We want the density of TaNbN2 (C2) to equal 11.418 g/cm³, within 0.010 g/cm³. The setting we vary is the strain along [100] under uniaxial stress. Each run is a PET-OMat-S calculation in UPET. Keep in mind that only a few settings are available. They are -3.6, -2.4, -1.2 and 0 %.

We begin at −3.6 %. The first run gives 11.561 g/cm³. The current value is too high. Here the physics helps, since stretching a crystal usually lowers its density. The next setting is therefore −2.4 %. It gives 11.491 g/cm³. A linear estimate from the last two runs points to about −1.1 %. We cannot use that exact value. The closest setting is −1.2 %, and it gives 11.425 g/cm³. This is within the tolerance. So the search stops here.

For reference, the following table collects all the runs in the order we made them.

| strain (%) | density (g/cm³) |
|---|---|
| −3.6 | 11.561 |
| −2.4 | 11.491 |
| −1.2 | 11.425 |